We wish to determine the strain along [11-20] under uniaxial stress for which Ge2As2Te5 (P-3m1) has a volume per atom of 26.59 Å³, allowing a tolerance of 0.01 Å³. Each trial is a calculation with LDA, carried out in CP2K 2026.2. Calculations are available only at the following settings: 0, +0.5, +1 and +1.5 %.

At 0 %, the initial run gives 26.45 Å³.

We know from physics that stretching a crystal usually gives it more volume. With the present value too low, the appropriate next setting is +0.5 %, and the calculation there gives 26.49 Å³.

From a linear estimate based on the last two runs, the target should be reached at about +1.75 %. The run at +1.5 %, the nearest possible setting, gives 26.59 Å³.

This value is close enough to 26.59 Å³, and the search is complete after three runs.